A screen of films that contain germanium for a chosen work function

The task is to find, among 8 films that contain germanium, a crystal whose work function is 5.752 eV, within 0.020 eV. Each candidate is calculated in turn with optB88-vdW as implemented in CP2K. Values of the mean nearest-neighbour distance are already available for all candidates from earlier calculations and are summarized in the following table.

\begin{tabular}{lrrr}
\hline
candidate & crystal structure & film & mean nearest-neighbour distance (Å) \\
\hline
Ni5Pd5Pt2Si5Ge3(100) & – & 8 Å, Pt at the surface & 2.35 \\
Zr2Ni5Pd5Si5Ge3(100) & – & 8 Å, Zr at the surface & 2.40 \\
TiGe2(010) & Fddd & 10.7 Å & 2.64 \\
Si2GeC(11-20) & P6\_3mc & 5.1 Å & 2.00 \\
Ta2Ni5Pd5Si5Ge3(100) & – & 8 Å, Ta at the surface & 2.39 \\
NiPdSiGe(100) & – & 8 Å, Ge at the surface & 2.37 \\
NbGe2(11-20) & P6\_222 & 5.8 Å & 2.64 \\
Ge5Te2O8(001) & – & 9 Å, Te at the surface & 1.92 \\
\hline
\end{tabular}

Earlier results for films that contain germanium show that those with a larger mean nearest-neighbour distance mostly have a smaller work function. This tendency guides the choice among the candidates. We start with NiPdSiGe(100), which gives 4.557 eV. Since the result is too low, the next candidate should have a smaller mean nearest-neighbour distance. We choose Ge5Te2O8(001), with 1.92 Å, and obtain 5.758 eV. With this result, the crystal sought has been found, after two runs in total.